# On the choice of biaxial strain in the (100) plane for a specified volume per atom in HfTaMoSi6 (P2)

For HfTaMoSi6 (P2), the biaxial strain in the (100) plane is sought at which the volume per atom equals 14.669 Å³ within a tolerance of 0.040 Å³. The calculations use PBEsol in VASP 6.6.1. At settings other than 0, +1.2, +2.4 and +3.6 %, no runs could be done.

Starting at 0 %, one obtains 14.402 Å³. The current result is too low, and stretching a crystal usually gives it more volume. This fixes the side on which the next setting is chosen. At +1.2 % the calculation gives 14.675 Å³. With this value the tolerance is met, and the search is complete.